## Search for the share of N replaced by C at which TaNbN2 (C2) reaches a target Young's modulus

The target is a Young's modulus of 400 GPa for TaNbN2 (C2), with an accepted deviation of 4 GPa. The required share of N replaced by C is found from a series of PET-OMat-S calculations in UPET 0.3.1. The available settings are limited to 33.3, 66.7, 83.3 and 100 %, and no runs are possible at other values.

The initial setting is 100 %, for which the calculation gives 320 GPa.

The first run was made at the extreme setting of the range, and the value obtained there was too low. Only settings on one side remain, so 66.7 % is run next. It gives 369 GPa.

A straight line through the last two runs reaches the target at about 46 %. The nearest available setting, 33.3 %, is used next and gives 398 GPa.

The search therefore ends, the target of 400 GPa having been reached within the tolerance after three runs.